### A crystal with a given shear modulus among crystals of two elements

Task: find which of 9 crystals of two elements has a shear modulus of 32.69 GPa within 6.00 GPa, calculating the shear modulus with MACE-MPA-0 in MACE 0.3.16 for one candidate at a time.

Volume per atom for each candidate, from earlier calculations:

```json
[
  {"candidate": "Hf2W", "structure": "Fmmm", "volume per atom (Å³)": 19.76},
  {"candidate": "CsP2", "structure": "cubic Laves", "volume per atom (Å³)": 24.23},
  {"candidate": "CrIr", "structure": "P4/mmm", "volume per atom (Å³)": 13.32},
  {"candidate": "MoSi2", "structure": "I4/mmm", "volume per atom (Å³)": 13.57},
  {"candidate": "W2N", "structure": "P-31m", "volume per atom (Å³)": 12.54},
  {"candidate": "Sn3P4", "structure": "P-43m", "volume per atom (Å³)": 25.76},
  {"candidate": "BaAl2", "structure": "cubic Laves", "volume per atom (Å³)": 25.86},
  {"candidate": "TiZn3", "structure": "Cu3Au type", "volume per atom (Å³)": 15.17},
  {"candidate": "MgAl7", "structure": "P-6m2", "volume per atom (Å³)": 17.18}
]
```

Earlier results for crystals of two elements show that those with a larger volume per atom mostly have a lower shear modulus. This guides the choice.

The first run, for CsP2, gives 24.64 GPa.

The result is too low. Hf2W, with the smaller volume per atom of 19.76 Å³, follows and gives 36.01 GPa.

This crystal is therefore the answer, found after two runs.